I want the pressure that brings the volume per atom of SrSnO3 (I4/mcm) to 13.088 Å³, within 0.020 Å³, and I find it through r2SCAN calculations in VASP. The available settings are 0, 1.5, 3 and 6 GPa. I cannot run the calculation at any other value.

The first run, at 0 GPa, gives 13.317 Å³. At this point the result was too high. It is known that pressure lowers the volume per atom, so the next run used 3 GPa and gave 13.081 Å³.

The value is within the tolerance, which completes the search in two runs. Between the runs, the value would pass exactly 13.088 Å³ near 2.91 GPa.